Calculations with PET-MAD-S 1.6 in UPET are used to find the strain along [1-100] under uniaxial stress at which the volume per atom of NbN (WC type) equals 11.03 Å³ within 0.01 Å³. The available settings are 0, +1, +2 and +3 %. No other setting can be run.

At 0 %, the first calculation gives 10.96 Å³. It is known that stretching a crystal usually gives it more volume. Because the current value is too low, the next run used +2 % and obtained 11.09 Å³. By a straight line through the last two runs, the target lies at about +1.1 %. Taking the nearest setting, +1 %, the result is 11.02 Å³. That result is within the tolerance, and the search stops after three runs.